# Adjusting share of Ge replaced by C to reach a chosen volume per atom in Si5Ge6Sn (Cm)

Goal: a volume per atom of 22.51 Å³ (tolerance 0.60 Å³) for Si5Ge6Sn (Cm), by adjusting the share of Ge replaced by C. Method: PBEsol in GPAW. Only the settings 0, 16.7, 50, 83.3 and 100 % are open to me for calculations.

Starting point: 100 %, result 11.20 Å³. Because the first result was too low at the extreme setting, only one side of the range is left to search. I took 50 % next and obtained 16.07 Å³. The value moved the right way, but not enough. The next run, at 16.7 %, gave 20.27 Å³. That moved toward the target but fell short. Going further, to 0 %, gave 22.47 Å³. The result lies within the tolerance of the target, so no further runs are needed.